**Searching films that contain cadmium for a target electron affinity**

The task is to find which of 9 films that contain cadmium has an electron affinity of 3.77 eV, within 0.02 eV. The electron affinity is calculated for one candidate at a time, with PBEsol in GPAW 26.7.0. The band gap of every candidate is known from earlier calculations. It is listed below.

```
candidate,crystal structure,film,band gap (eV)
CdS(110),zinc blende,4.2 Å,2.25
ZnCdHgTe3(010),Imm2,6.7 Å,1.22
Zn3CdO4(11-20),P3m1,6.6 Å,1.11
Zn2CdS3(110),Cmc2_1,11.7 Å,2.11
MgCdSe2(110),I-42d,6.4 Å,2.06
ZnCdNCl(11-20),R3m,6.9 Å,1.14
Cd3TeSeS(010),Cm,6.5 Å,1.55
Mg3Zn2CdTe6(10-10),P31m,13.4 Å,1.94
ZnCd3Se4(010),Cm,8.4 Å,1.64
```

Earlier results cover films that contain cadmium. In them, a smaller electron affinity usually accompanies a larger band gap. That trend guides which candidate comes next.

The opening candidate is ZnCd3Se4(010), with a result of 4.20 eV. This lies above the target. The search moves to a larger band gap. The candidate is Zn2CdS3(110) (2.11 eV), and it gives 3.93 eV. The result is too high. Next comes CdS(110), with a larger band gap of 2.25 eV. Its value is 3.76 eV. It matches the target of 3.77 eV. The search stops after three runs.